Which of the crystals that contain sulfur has the maximum zone-centre phonon frequency without LO shift I need

Goal: find which of 16 crystals that contain sulfur comes to a maximum zone-centre phonon frequency without LO shift of 609.68 cm⁻¹, within 20.00 cm⁻¹. I ran PET-MAD-S 1.6 in UPET 0.3.1, one candidate after another.

For each candidate, the bulk modulus from earlier calculations is as follows.

```
candidate	structure	bulk modulus (GPa)
Mg5Cd3S8	P222	60
Cd2Sn2Se3S	R3m	59
Ge3SeS2	P-3m1	57
Pb3Te2S	I4/mmm	41
TeSO6	R-3	160
CdS2	Pa-3	62
Zn2BeS3	P3m1	80
ZnPbS2	R-3m	75
Zn5HgTe3S3	P3m1	55
Cd8Te4Se3S	C2/m	58
Mg4TeSeS2	P3m1	48
Zn6Se5S	P3m1	63
CdGeCS	Pmm2	92
Ba3SeS2	P-3m1	43
MgCd3Se2S2	Cm	54
MgPbSeS	R3m	58
```

In earlier results for crystals that contain sulfur, the maximum zone-centre phonon frequency without LO shift is mostly higher when the bulk modulus is higher. This trend guides the choice. The search starts at ZnPbS2, whose maximum zone-centre phonon frequency without LO shift is 277.54 cm⁻¹. Since the result is below the target, I picked CdGeCS, with a higher bulk modulus of 92 GPa. Its result is 709.45 cm⁻¹. Drawing a straight line through the last two results points to a bulk modulus near 88 GPa. I ran Zn2BeS3, with 80 GPa, and got 606.66 cm⁻¹. This crystal fits the target within the tolerance, and I stopped the search after three runs.